Data for TiN (rock salt): density against share of Ti replaced by Cr

Sought: the share of Ti replaced by Cr that gives TiN (rock salt) a density of 5.333 g/cm³, within 0.030 g/cm³. All runs were made with BEEF-vdW in VASP. No settings other than 0, 25, 50, 75 and 100 % were considered in the calculations.

The first run, at 75 %, gives 5.852 g/cm³. The value is too high. Since one run does not show which way to go, a second run is made at 50 %. It gives 5.694 g/cm³. The last step was in the right direction but insufficient, so the search is continued at 0 %, where 5.332 g/cm³ is obtained. The deviation from the target is within the tolerance. The search was therefore closed. From an interpolation between the runs, exactly 5.333 g/cm³ is expected at about 0.1 %.

The following table lists every run described above, in the order of execution.

| share replaced (%) | density (g/cm³) |
|---|---|
| 75 | 5.852 |
| 50 | 5.694 |
| 0 | 5.332 |